Finding the biaxial strain in the (0001) plane that gives SiC2 (P-3m1) a chosen in-plane stress

The biaxial strain in the (0001) plane is varied until the in-plane stress of SiC2 (P-3m1), calculated with PET-OMAD-S in UPET 0.3.1, lies within 0.60 GPa of 2.52 GPa. The choice is limited to -1, -0.5, +0.5 and +1 %, since runs are possible only there.

At -1 %, the first run gives -5.92 GPa.

The value so far is too low. Since more stretching needs more tensile stress, the next setting is +0.5 %, which gives 2.67 GPa. This is within the tolerance, so the search ends after two runs.